The question is which of 11 indium-doped crystals reaches a maximum gap near the Fermi level of 0.9 eV, to within 0.1 eV. Each candidate is calculated in turn using PBEsol in VASP. The table below lists the distance to the site's neighbours of every candidate, taken from earlier calculations.

| candidate | crystal structure | defect | mean distance to neighbours (Å) |
|---|---|---|---|
| AlGaCu2O4 | P-3m1 | In-doped, cell of 32 atoms | 2.109 |
| SiGe2Sn3N8 | Pm | In-doped, cell of 28 atoms | 2.086 |
| BaSi2 | Pnma | In-doped, cell of 24 atoms | 2.798 |
| MgScGaO4 | R3m | In-doped, cell of 28 atoms | 2.082 |
| Si5SnC6 | Cm | In-doped, cell of 36 atoms | 2.174 |
| AlGaAsP | R3m | In-doped, cell of 28 atoms | 2.558 |
| Be3CdO4 | Pm | In-doped, cell of 32 atoms | 2.176 |
| BeTeO4 | I-4 | In-doped, cell of 30 atoms | 2.055 |
| GeO2 | P3_121 | In-doped, cell of 27 atoms | 2.035 |
| ZnAg2SnTe4 | I-4 | In-doped, cell of 32 atoms | 2.796 |
| BaSrTi2O6 | Amm2 | In-doped, cell of 30 atoms | 2.115 |

Earlier results for indium-doped crystals show that those with a larger distance to the site's neighbours mostly have a smaller maximum gap near the Fermi level. This was used to guide the choice of the next candidate.

1. In-doped MgScGaO4 is calculated first, with a result of 2.7 eV.
2. Since the value is too high, the next candidate is In-doped AlGaAsP, with a larger distance to the site's neighbours of 2.558 Å. Its result is 1.0 eV.

The search stopped here, since this crystal gives the required value within the tolerance.